The question is which of 10 crystals of space group P4/mmm that contain silver reaches a bulk modulus of 123 GPa, with a tolerance of 6 GPa. Candidates are calculated individually with PBEsol in the unnamed code. Earlier calculations provide the formation energy of all candidates. They are collected in the table below.

```
candidate  formation energy (eV/atom)
Zn2CuAg                       -0.0790
TiAg3                          0.0238
TiAgIr2                       -0.3035
NiCu2Ag                        0.1357
AgRh3                          0.1372
TaCo2Ag                        0.0491
Co2AgW                         0.4335
Sc2GaAg                       -0.4908
AgAu                          -0.0639
Y3Zn2Ag                       -0.3585
```

The choice is guided by earlier results for crystals of space group P4/mmm that contain silver: a higher bulk modulus is mostly found where the formation energy is higher.

The first candidate is AgAu, with a bulk modulus of 147 GPa. To bring the value down, Zn2CuAg is calculated next, with a lower formation energy of -0.0790 eV/atom. It yields 125 GPa. This is within the tolerance. The search ends after two runs with this crystal.